For C (diamond), the share of C replaced by Si is sought at which the longitudinal speed of sound amounts to 11.80 km/s, with a tolerance of 0.50 km/s. Calculations with PBEsol in GPAW serve to find it. The settings open to calculation are restricted to 0, 12.5, 50, 87.5 and 100 %.

The first run, at 100 %, gives 8.70 km/s. The first run was made at the outermost setting available, and the value it gave lies below the target. Only settings on one side therefore remain, and the next run is made at 50 %, which gives 12.11 km/s. With this result the target of 11.80 km/s is reached within the tolerance, and the search is ended. By interpolation between the calculated points, exactly 11.80 km/s would be obtained at about 54.5 %.